The maximum zone-centre phonon frequency without LO shift is calculated with MACE-MPA-0 in MACE 0.3.16 for one candidate at a time, until one of 11 crystals that contain mercury gives 574.5 cm⁻¹ within 20.0 cm⁻¹. The mean nearest-neighbour distance of each candidate is known from earlier calculations and is listed below.

| candidate | structure | mean nearest-neighbour distance (Å) |
|---|---|---|
| Cd3HgSeS3 | P3m1 | 2.60 |
| Li4Hg2SiGeO8 | Pm | 1.86 |
| HgRu4Pb | P-6m2 | 2.63 |
| HgSnPb2Te4 | P2/m | 3.16 |
| CuAuHgI4 | P222 | 2.70 |
| Mg2ZnHg3O6 | C2/m | 2.04 |
| Co3HgC | Pm-3m | 2.08 |
| Mg3HgO4 | Cm | 2.02 |
| Zn2HgSe3 | I2_12_12_1 | 2.57 |
| HgPbSe2 | R-3m | 2.97 |
| Mg2HgTe2Se | I-4m2 | 2.74 |

Earlier results for crystals that contain mercury show that those with a larger mean nearest-neighbour distance mostly have a lower maximum zone-centre phonon frequency without LO shift. This is used to guide the choice of candidates.

For Co3HgC, the first candidate, the maximum zone-centre phonon frequency without LO shift comes out as 456.1 cm⁻¹. The result is too low. Li4Hg2SiGeO8, whose mean nearest-neighbour distance is smaller at 1.86 Å, follows and gives 804.5 cm⁻¹. From a straight line through the two latest results, a mean nearest-neighbour distance of about 2.01 Å is expected. Of the remaining crystals, Mg3HgO4 (2.02 Å) is nearest, giving 574.1 cm⁻¹. This crystal is therefore the one that was sought, and the search ends.